The task was to identify which of 8 crystals of space group P-43m has a longitudinal speed of sound of 4.434 km/s within 0.060 km/s. The longitudinal speed of sound was computed successively for individual candidates with Stillinger-Weber in LAMMPS 22 Jul 2025. Below, each candidate is listed together with its known mean atomic mass.

\begin{tabular}{lr}
\hline
candidate & mean atomic mass (u) \\
\hline
Cd4TeS3 & 84.2 \\
ZnCd3S4 & 66.4 \\
ZnHg3Te4 & 147.2 \\
ZnHg3Se4 & 122.9 \\
Cd3HgS4 & 83.3 \\
Cd4Te3Se & 113.9 \\
Zn3CdTe4 & 102.4 \\
Hg4Te3S & 152.2 \\
\hline
\end{tabular}

The choice of candidates was guided by earlier results for crystals of space group P-43m, in which a higher mean atomic mass mostly goes with a lower longitudinal speed of sound. The calculation for Zn3CdTe4, taken first, gives 3.793 km/s. With the value below the target, the search moved to Cd3HgS4, a crystal with a lower mean atomic mass (83.3 u), which gives 4.491 km/s. This crystal thus satisfies the target of 4.434 km/s within the tolerance and is the one sought.